A search over the shear strain between [100] and [001] for a target mean nearest-neighbour distance in TaAlO4 (Cmmm)

The question here is at which shear strain between [100] and [001] the mean nearest-neighbour distance of TaAlO4 (Cmmm) reaches 1.9420 Å, within 0.0010 Å. Calculations with PBE in VASP answer it. One thing to be aware of is that the setting cannot be varied freely. Runs are possible at 0, +1.8, +3.6 and +5.4 % and at no other values.

A first run at 0 % gives 1.9606 Å.

Starting at an extreme setting has a useful consequence here: the value was too high, so every remaining candidate lies on the same side. The next run used +1.8 % and returned 1.9509 Å.

A linear estimate from the last two runs suggests +3.5 %. I ran the nearest available setting, +3.6 %, and got 1.9414 Å.

This result is within the tolerance, which ends the search.